Using PET-OMat-S in UPET, we calculated the maximum zone-centre phonon frequency without LO shift of one candidate at a time, looking among 10 crystals of space group P-4m2 for a value of 241.4 cm⁻¹ within 20.0 cm⁻¹. Before the search, we gathered the volume per atom of each candidate from earlier calculations:

| candidate | volume per atom (Å³) |
|---|---|
| ScTaO4 | 10.82 |
| ScAlGa2N4 | 12.17 |
| Sm2AgAuSb4 | 25.16 |
| Mn2CuAuAs2 | 16.36 |
| Al2Co2CuRh | 15.41 |
| TaW7 | 16.66 |
| Al2GaInN4 | 12.13 |
| Ge3Sn | 27.01 |
| Mn3Co3Si2 | 11.33 |
| Fe2Pd3Pt3 | 14.78 |

For crystals of space group P-4m2, earlier results indicated that a larger volume per atom mostly went with a lower maximum zone-centre phonon frequency without LO shift. We used this to choose among the candidates.

We began with ScAlGa2N4 and obtained 729.8 cm⁻¹. The last value exceeded the target, so Sm2AgAuSb4, with its larger volume per atom of 25.16 Å³, was calculated next, giving 146.0 cm⁻¹. The last value fell short of the target, so TaW7, with its smaller volume per atom of 16.66 Å³, was calculated next, giving 254.5 cm⁻¹. The value was close enough to 241.4 cm⁻¹, and the search stopped with this crystal.